## Finding the right lattice parameter a among crystals with the rock-salt structure that contain tellurium

Which of 8 crystals with the rock-salt structure that contain tellurium has a lattice parameter a of 6.578 Å, to within 0.020 Å? To find out, the lattice parameter a is calculated for one candidate at a time with RPBE in VASP.

What we do know beforehand is the mean atomic mass of every candidate, as follows.

| candidate | mean atomic mass (u) |
|---|---|
| SnTe | 123.2 |
| HgTe | 164.1 |
| TiTe | 87.7 |
| LaTe | 133.3 |
| BaTe | 132.5 |
| PbTe | 167.4 |
| BiTe | 168.3 |
| InTe | 121.2 |

For crystals with the rock-salt structure that contain tellurium, past results indicate that the mean atomic mass and the lattice parameter a tend to rise together. A higher mean atomic mass therefore points to a larger lattice parameter a, which informs the next choice.

Beginning with LaTe, we obtain a lattice parameter a of 6.543 Å. That is too low, so the next candidate should have a higher mean atomic mass: HgTe, with 164.1 u. It gives 6.233 Å. HgTe goes the wrong way, which shows that the mean atomic mass alone does not decide the outcome. The search continues. Since the value is below the target, a crystal with a higher mean atomic mass comes next. BiTe, whose mean atomic mass is 168.3 u, yields 6.571 Å. This crystal is the one the search set out to find.